**Finding a crystal with a chosen band gap among films with (11-20) faces that contain oxygen**

Among 14 films with (11-20) faces that contain oxygen, one with a band gap of 1.028 eV (tolerance 0.100 eV) is sought. Each candidate is calculated separately, PBE in Quantum ESPRESSO 7.5. Known mean nearest-neighbour distances of the candidates, from earlier calculations:

| candidate | crystal structure | film | mean nearest-neighbour distance (Å) |
|---|---|---|---|
| Al2O3(11-20) | R3m | 9.1 Å | 1.81 |
| AlInHgO4(11-20) | R3m | 8.4 Å | 1.93 |
| LiBiO3(11-20) | R-3c | 5.5 Å | 2.00 |
| Nb2CO(11-20) | P-6m2 | 7.5 Å | 2.16 |
| ScAlO3(11-20) | R3c | 7.7 Å | 1.90 |
| Zn3CdO4(11-20) | P3m1 | 8.4 Å | 1.98 |
| AlInCdO4(11-20) | R3m | 6.7 Å | 1.98 |
| YAlO3(11-20) | R-3c | 5.3 Å | 1.93 |
| LiNbO3(11-20) | R3c | 10.4 Å | 1.88 |
| Ti2O(11-20) | CdI2 type | 6.0 Å | 2.03 |
| LaInCu2O4(11-20) | – | 8 Å, In at the surface | 1.93 |
| NaRuO2(11-20) | R-3m | 4.7 Å | 2.06 |
| SrHfCO(11-20) | R3m | 5.2 Å | 2.23 |
| Mg3ZnO4(11-20) | R-3m | 6.0 Å | 2.01 |

The choice of candidates follows a trend seen earlier for films with (11-20) faces that contain oxygen. Those with a larger mean nearest-neighbour distance mostly have a smaller band gap.

Run 1, AlInHgO4(11-20): 1.175 eV. Too high. Zn3CdO4(11-20), whose mean nearest-neighbour distance is 1.98 Å, is larger in mean nearest-neighbour distance and gives 0.968 eV. This crystal matches the target within the tolerance, which ends the search after two runs.